This entry seeks a crystal with an ionisation energy of 5.51 eV, within 0.10 eV, among 13 films with (11-20) faces. Each candidate is calculated in turn with PBE+D3, using CP2K 2026.2. All structures used here had first been relaxed with PBEsol. For each candidate, the band gap has already been calculated. The values are as follows.

```
candidate         crystal structure                    film  band gap (eV)
LaAgO2(11-20)                  R-3m                   7.6 Å           2.50
CaLiAlF6(11-20)                P312                  10.0 Å           6.30
CdO(11-20)                 wurtzite                   7.3 Å           0.76
AlInO3(11-20)                   R3c                  10.3 Å           1.87
AlGaAsN(11-20)                  R3m                   7.1 Å           0.47
Mg2ZnO3(11-20)                P-3m1                   4.5 Å           0.35
Si3GeSn2(11-20)                P3m1         8.3 Å, H-capped           1.23
Cd2TeSe(11-20)                  R3m                   8.9 Å           1.42
AlInCdO4(11-20)                 R3m                   8.3 Å           1.26
Al2AsP(11-20)                   R3m                   5.9 Å           0.28
MgZnSe2(11-20)                    –  8 Å, Se at the surface           2.29
Ba2Ag2BiP(11-20)              P-6m2                   9.4 Å           0.58
SiGe2Sn(11-20)                  R3m         8.2 Å, H-capped           1.06
```

For films with (11-20) faces, earlier calculations indicate that the ionisation energy is mostly higher where the band gap is larger. The selection of candidates follows this trend. Starting with MgZnSe2(11-20), one obtains 6.00 eV. The value lies above the target, so AlInO3(11-20), whose band gap of 1.87 eV is smaller, is calculated next, giving 6.73 eV. With AlInO3(11-20), the search moves away from the target despite the rule of thumb, indicating that more than the band gap matters. With the result above the target, Mg2ZnO3(11-20) follows, having a band gap of 0.35 eV, which is smaller. Its result is 4.17 eV. A linear estimate from the last two results places the target near a band gap of 1.15 eV. The closest remaining candidate is Si3GeSn2(11-20), at 1.23 eV, which yields 4.64 eV. The value lies below the target, so Cd2TeSe(11-20), whose band gap of 1.42 eV is larger, is calculated next, giving 5.45 eV. With the target of 5.51 eV met within the tolerance, the search ends here, after five runs, with this crystal.